Calculations with PBE+D3 in SIESTA are made for one candidate at a time, to find which of 12 films that contain oxygen has an ionisation energy of 8.114 eV within 0.100 eV.

Earlier calculations give the following values of the mean nearest-neighbour distance for the candidates.

<table>
<tr><th>candidate</th><th>crystal structure</th><th>film</th><th>mean nearest-neighbour distance (Å)</th></tr>
<tr><td>SiO2(0001)</td><td>P3_121</td><td>5.4 Å</td><td>1.597</td></tr>
<tr><td>CdO(110)</td><td>zinc blende</td><td>3.6 Å</td><td>2.118</td></tr>
<tr><td>La2O3(0001)</td><td>P-3m1</td><td>12.1 Å</td><td>2.437</td></tr>
<tr><td>MgO(001)</td><td>rock salt</td><td>8.4 Å</td><td>2.115</td></tr>
<tr><td>LaSbO4(001)</td><td>Pbcn</td><td>7.7 Å</td><td>2.056</td></tr>
<tr><td>SnSiO4(010)</td><td>Cmmm</td><td>12.9 Å</td><td>1.871</td></tr>
<tr><td>ZnSnO3(10-11)</td><td>R-3</td><td>8.9 Å</td><td>2.018</td></tr>
<tr><td>In2O3(0001)</td><td>R-3c</td><td>9.7 Å</td><td>2.119</td></tr>
<tr><td>ZnO(10-10)</td><td>wurtzite</td><td>11.2 Å</td><td>1.948</td></tr>
<tr><td>SnO2(100)</td><td>–</td><td>11 Å, O at the surface</td><td>2.080</td></tr>
<tr><td>GeO2(0001)</td><td>P3_221</td><td>7.6 Å</td><td>1.794</td></tr>
<tr><td>Zn5Se3O2(110)</td><td>–</td><td>10 Å, O at the surface</td><td>2.198</td></tr>
</table>

The choice is guided by earlier results for films that contain oxygen, in which those with a larger mean nearest-neighbour distance mostly have a lower ionisation energy.

For La2O3(0001), taken first, the ionisation energy is found to be 5.477 eV. This is too low, so a crystal with a smaller mean nearest-neighbour distance is taken next: SnSiO4(010), with 1.871 Å. It gives 7.286 eV. The last two results, joined by a straight line, suggest a mean nearest-neighbour distance of about 1.612 Å. Among those left, SiO2(0001) (1.597 Å) is closest, and it gives 8.329 eV. Since the target has been exceeded, GeO2(0001) is chosen for its larger mean nearest-neighbour distance of 1.794 Å, and it gives 8.085 eV. The target value of 8.114 eV is reached with this crystal, after four runs in total.